Our target is a transverse speed of sound of 2.07 km/s, within 0.07 km/s, among 16 crystals of space group P3m1. The transverse speed of sound is calculated one crystal at a time with PBEsol in the unnamed code. The table lists the volume per atom of each candidate, as known from earlier calculations.

| candidate | volume per atom (Å³) |
|---|---|
| ScGa5N6 | 11.834 |
| KTiTlF6 | 15.408 |
| GaBAs2 | 17.858 |
| Mg6Se5S | 25.524 |
| Al2In4PN5 | 15.078 |
| CoNi2Mo2Si4 | 13.733 |
| HfNbMo2N4 | 10.357 |
| MgZn2O3 | 11.815 |
| Al3CoAg | 15.113 |
| V3Ga2WC2 | 11.959 |
| MgZn3Se4 | 23.256 |
| AlIn5Sb3As3 | 30.381 |
| TaMoAsC | 13.327 |
| Ta3VN2 | 12.529 |
| Al4GaB7N12 | 7.811 |
| ZrCuN2 | 11.673 |

Earlier results for crystals of space group P3m1 show that those with a larger volume per atom mostly have a lower transverse speed of sound. We use this to guide the choice.

Our first calculation, for Al3CoAg, gives 3.67 km/s. The value is too high. Going to a larger volume per atom, the next candidate is MgZn3Se4 at 23.256 Å³, giving 2.20 km/s. Drawing a straight line through the two latest results, we expect the target near a volume per atom of 23.976 Å³. We take Mg6Se5S (25.524 Å³) and get 2.19 km/s. Too high, so we move to a larger volume per atom and try AlIn5Sb3As3 (30.381 Å³), which gives 2.07 km/s. This crystal meets the target, and we stop after four runs.